The question here concerns V3Sb2 (R-3m): what biaxial strain in the (0001) plane brings its density to 7.29 g/cm³, give or take 0.02 g/cm³? Calculations with r2SCAN, carried out in VASP, provide the answer. A run is possible at each of -2, -1, 0, +1 and +2 %, and these are the only settings we can use.

We begin at 0 %, where the calculation yields 7.39 g/cm³. The result up to this point is too high. It is known that stretching a crystal usually lowers its density, so the setting has to be shifted accordingly, and with +2 % the calculation gives 7.18 g/cm³. From the last two points, a straight line hits the target at about +1.0 %. Running at +1 %, as close as the settings allow, yields 7.29 g/cm³. This meets the target of 7.29 g/cm³ within the tolerance, and so the search is finished.

The runs described above are gathered in the table that follows, arranged in the order in which they were performed.

```json
[
  {"strain (%)": 0, "density (g/cm³)": 7.39},
  {"strain (%)": 2, "density (g/cm³)": 7.18},
  {"strain (%)": 1, "density (g/cm³)": 7.29}
]
```